## Search over strain along [111] under uniaxial stress for a target volume per atom of SrTiO3 (cubic perovskite)

For SrTiO3 (cubic perovskite), the strain along [111] under uniaxial stress is sought at which the volume per atom equals 11.766 Å³ to within 0.020 Å³. The runs were made in SIESTA with PBEsol. The choice of setting is confined to -2.4, -1.2, 0, +1.2 and +2.4 %, as runs cannot be performed anywhere else.

A first run was made at 0 %, giving 11.844 Å³.
The result so far is too high. Given that stretching a crystal usually gives it more volume, the appropriate next setting is -1.2 %, and the value obtained with it is 11.768 Å³.
The value is accepted, since it falls within the tolerance of the target. The search ends after two runs.